At which pressure does the change in volume per atom of Rh (fcc) reach -2.419 %, within 0.200 %? We answer this with calculations using GFN1-xTB in tblite. Runs are available at 2.5, 5, 7.5 and 10 GPa and at no other settings.

A first calculation at 7.5 GPa yields -3.454 %.

We are below the target, so we need a second point to see the trend. At 2.5 GPa we get -1.240 %.

A linear estimate from the last two runs points to about 5.2 GPa. The nearest setting available is 5 GPa, and there the result is -2.387 %.

That is within the tolerance, and no further runs are needed.